**A crystal with the chosen minimum direct gap among crystals of four elements**

I am looking for a crystal among 11 crystals of four elements whose minimum direct gap is 3.42 eV, within 0.08 eV. Each candidate is calculated in turn with PBEsol in the unnamed code. Below, the candidates are listed with their formation energy, taken from earlier calculations.

| candidate | structure | formation energy (eV/atom) |
|---|---|---|
| HfSnPb2O6 | P4/mmm | -1.9863 |
| YMg2TaO6 | P4/mmm | -2.3198 |
| YGaCO | P6_3mc | -1.3894 |
| KAl4IO6 | P6/mmm | -2.2438 |
| Zn2CdTe2Se | Cm | -0.4553 |
| Sc2AlIn2N5 | C2/m | -0.9316 |
| Mg2TiSnO6 | Pmm2 | -2.2898 |
| TiSnPb2O6 | Pmm2 | -1.9097 |
| ScZnAlO4 | Imma | -2.7926 |
| AlGa2InS6 | R3 | -0.7052 |
| Al6SbAs3P2 | P3m1 | -0.3910 |

Earlier results for crystals of four elements show that those with a higher formation energy mostly have a smaller minimum direct gap. This guides the choice of the next candidate.

First candidate: Al6SbAs3P2, with a minimum direct gap of 0.46 eV. Too low, so I pick YMg2TaO6, whose formation energy is lower at -2.3198 eV/atom. Its result is 0.53 eV. Below target. The next choice is ScZnAlO4, with a lower formation energy of -2.7926 eV/atom, giving 3.38 eV. This is the crystal that was looked for, so the search ends here.